## Finding a crystal with a set formation energy among crystals that contain nickel

The search covers 11 crystals that contain nickel. Target: a formation energy of -1.2078 eV/atom, within 0.0500 eV/atom. Each candidate is calculated in turn, with PBE in GPAW 26.7.0. Each candidate's mean atomic mass is listed below. No calculation is needed for it.

```
candidate          structure  mean atomic mass (u)
NiCuPdSn              Pmn2_1                    87
Co3NiSi4                  R3                    43
CaNiSO                  Pmmm                    37
Zn2NiPt3                C2/m                   129
CoNiSi2Ge2            P4/mmm                    53
TiAlNiCu                P4mm                    49
YNi2Ge2               I4/mmm                    70
NiPtRu2                 P2/m                   114
Ni2RuSi              Heusler                    62
KNiF3       cubic perovskite                    31
MnFeNiPd                Pmmm                    69
```

For crystals that contain nickel, mean atomic mass and formation energy tend to rise together. Earlier results show a higher mean atomic mass mostly paired with a higher formation energy. This steers the choice. The opening candidate, TiAlNiCu, yields -0.3598 eV/atom. That is too high. The next candidate has a lower mean atomic mass: KNiF3, at 31 u. It gives -2.1892 eV/atom. Linear estimate for the mean atomic mass: about 41 u. Nearest remaining candidate: Co3NiSi4, at 43 u. Result: -0.5533 eV/atom. The linear estimate calls for a mean atomic mass near 38 u. The closest remaining candidate is CaNiSO, with 37 u. The result is -1.1940 eV/atom. This crystal fits the requirement. No further candidates are needed.